The aim is to find the share of Y replaced by Sc at which YAg (CsCl type) has a mean nearest-neighbour distance of 2.999 Å, within 0.009 Å. Method: PBEsol in VASP 6.6.1. Calculations can be done at 0, 25, 50, 75 and 100 % and at no other setting.

At 100 % the result is 2.930 Å.

Starting at the extreme setting left a value that is too low. Every remaining setting lies on one side. The next run uses 75 % and gives 2.976 Å.

Still short of the target after a step in the right direction. At 50 % the result is 3.020 Å.

No setting meets the target. 50 % and 75 % are neighbours, and the target lies between their results, but neither is within the tolerance. The closest is 50 %, with 3.020 Å. A straight line between the two results reaches 2.999 Å at about 62 %.

All runs described above are collected here in the order of execution.

```
share replaced (%)	mean nearest-neighbour distance (Å)
100	2.930
75	2.976
50	3.020
```